Which of these 10 films that contain aluminium has a minimum direct gap of 1.1 eV, to within 0.1 eV? To find out, we calculate the minimum direct gap for one candidate at a time, using PBEsol in the unnamed code. For each candidate, the mean nearest-neighbour distance is already known from earlier calculations. The table that follows lists them.

| candidate | crystal structure | film | mean nearest-neighbour distance (Å) |
|---|---|---|---|
| Al2InAs2P(100) | I-4m2 | 10.1 Å | 2.4350 |
| Al2GaInSbAs3(010) | Cm | 6.2 Å | 2.4930 |
| ScAlGaN3(11-20) | P3m1 | 4.8 Å | 1.8824 |
| NaAlO2(11-20) | R-3m | 5.7 Å | 1.9312 |
| Al2Ga3InSb6(10-10) | P31m | 6.6 Å | 2.6496 |
| AlGa3P2N2(010) | Cm | 7.0 Å | 1.9926 |
| Al2Ga3Sb4As(100) | Imm2 | 4.3 Å | 2.5540 |
| Al2CuAgTe4(100) | I-42m | 15.2 Å | 2.5627 |
| TiAlBi2O6(11-20) | R-3 | 11.1 Å | 1.9359 |
| AlAgO2(10-10) | P6_3/mmc | 7.5 Å | 1.9269 |

Earlier results for films that contain aluminium show that those with a larger mean nearest-neighbour distance mostly have a smaller minimum direct gap. We can use this to guide our choice among the candidates. To begin, we calculate Al2GaInSbAs3(010) and obtain a minimum direct gap of 0.4 eV. Too low, so next comes Al2InAs2P(100) with a smaller mean nearest-neighbour distance of 2.4350 Å, giving 1.1 eV. This lies close enough to 1.1 eV, so the search ends with this crystal after two runs.